The question is this. At which strain along [010] under uniaxial stress does the mean nearest-neighbour distance of Co4Ni4Si3Ge (Pm) reach 2.310 Å, within 0.001 Å? Calculations with PET-OMat-S in UPET 0.3.1 will answer it. Calculations are available only at the following settings: -2, -1, 0, +1 and +2 %.

The search starts at 0 %, which gives 2.317 Å. The current value is too high. We recall that stretching a crystal usually moves its atoms apart. This points to -1 % as the next setting, and the calculation gives 2.311 Å. The result is close enough to 2.310 Å. The search is complete after two runs.